ThGe2 (I4_1/amd): steering its density with the biaxial strain in the (001) plane

For ThGe2 (I4_1/amd), the goal is a density of 9.432 g/cm³, with a tolerance of 0.010 g/cm³. The setting to vary is the biaxial strain in the (001) plane, and each run is a PBEsol calculation in the unnamed plane-wave code. The available runs cover -2.25, -1.5, -0.75 and 0 % and nothing in between.

The search opens at 0 %, where the result is 9.396 g/cm³.

So far the result is too low, and stretching a crystal usually lowers its density. That points the search toward −1.5 %, where the value becomes 9.514 g/cm³.

A straight line through the last two runs reaches the target at about −0.46 %. The nearest available setting is −0.75 %, which gives 9.453 g/cm³.

The result for −0.75 % and the result for 0 % lie on either side of 9.432 g/cm³, and these two settings are neighbours, so nothing in between is available. Neither value is within the tolerance. The closest is 9.453 g/cm³, obtained with −0.75 %, and a straight line between the two results reaches the target at about −0.47 %.

The following table collects each run described so far, from first to last.

| strain (%) | density (g/cm³) |
|---|---|
| 0 | 9.396 |
| −1.5 | 9.514 |
| −0.75 | 9.453 |